Identification of a crystal with a specified elastic constant C11 among crystals that contain sulfur

The elastic constant C11 of 8 crystals that contain sulfur is computed candidate by candidate at the PET-OMat-S+D3(BJ) level in UPET until a value of 91.74 GPa within 2.00 GPa is obtained.

Earlier calculations provide the volume per atom of every candidate, and these values are collected below.

```
candidate     structure  volume per atom (Å³)
K2S        antifluorite                32.955
ZrHfS4            P-3m1                21.656
InBiS3              R3m                23.681
ZnCd3SeS3           R3m                24.459
Na2S       antifluorite                22.256
Li2S       antifluorite                14.322
Bi2S3              R-3m                25.547
Zn3CdSeS3           R3m                21.578
```

In previous results for crystals that contain sulfur, the volume per atom and the elastic constant C11 tend to move in opposite directions, so a larger volume per atom is taken to indicate a lower elastic constant C11 when candidates are selected.

ZrHfS4 is calculated first and gives 131.34 GPa.

The result lies above the target, and the next candidate is therefore Bi2S3, whose volume per atom is larger at 25.547 Å³. A value of 83.30 GPa is obtained.

A linear estimate from the last two results puts the target near a volume per atom of 24.863 Å³. The nearest remaining candidate, ZnCd3SeS3, with 24.459 Å³, yields 90.10 GPa.

This result is within the tolerance, so this crystal was identified as the one sought.